Searching among crystals that contain tantalum for a given Young's modulus

The question is which of 12 crystals that contain tantalum has a Young's modulus of 294.61 GPa to within 10.00 GPa. The Young's modulus is obtained candidate by candidate from PET-OMAD-S calculations in UPET 0.3.1.

Earlier calculations provide the mean nearest-neighbour distance for each of the candidates, which we collect in the table below.

| candidate | mean nearest-neighbour distance (Å) |
|---|---|
| Ta8Au (I4/mmm) | 2.83 |
| ScTi6Ta (P-6m2) | 2.86 |
| TaGe2Sn (P3m1) | 2.54 |
| Ta3NbRu4Sb4 (P-43m) | 2.65 |
| Ta5Sb3As (Cm) | 2.72 |
| Ta2MoSi6 (C222) | 2.55 |
| TiTaSi2Ge2 (F222) | 2.57 |
| Ta3SiGe5 (C2) | 2.62 |
| Ta3W3B2P2 (Amm2) | 2.33 |
| Ta2WN3 (P-6) | 2.07 |
| Ta3Nb3P2N4 (P1) | 2.26 |
| Ta2NbC3 (C2/m) | 2.21 |

Earlier results for crystals that contain tantalum show that those with a larger mean nearest-neighbour distance mostly have a lower Young's modulus, and we use this to guide the choice of the next candidate.

1. Beginning with TiTaSi2Ge2, we find a Young's modulus of 259.58 GPa.
2. Since the result is below the target, we turn to a crystal with a smaller mean nearest-neighbour distance, namely TaGe2Sn (2.54 Å). It gives 18.17 GPa.
3. This goes against the rule of thumb, since TaGe2Sn lands further from the target. Other things than the mean nearest-neighbour distance matter too, and the search carries on. Since the result is below the target, we turn to a crystal with a smaller mean nearest-neighbour distance, namely Ta2WN3 (2.07 Å). It gives 420.66 GPa.
4. Taking the last two results as points on a straight line places the target at a mean nearest-neighbour distance near 2.22 Å. With 2.21 Å, Ta2NbC3 is the nearest remaining candidate. It gives 384.68 GPa.
5. The value is too high. A larger mean nearest-neighbour distance should help, so we take Ta3W3B2P2, whose mean nearest-neighbour distance is 2.33 Å, and obtain 291.47 GPa.

The search is thus finished after five runs, since this crystal is the one we set out to find.